I want to find the pressure at which the mean nearest-neighbour distance of Sb2Te3 (R-3m) reaches 3.00 Å, within 0.01 Å, using PBE+D3(BJ) calculations in the unnamed code. I can only run the calculations at 0, 1.5, 3, 4.5 and 6 GPa.

Starting at 6 GPa, I get 2.97 Å.
So far the result is too low. I know that pressure usually brings the atoms closer together, so the next setting to try was 3 GPa. It gave 3.00 Å.
That meets the target: 3 GPa gives 3.00 Å, after two runs in total.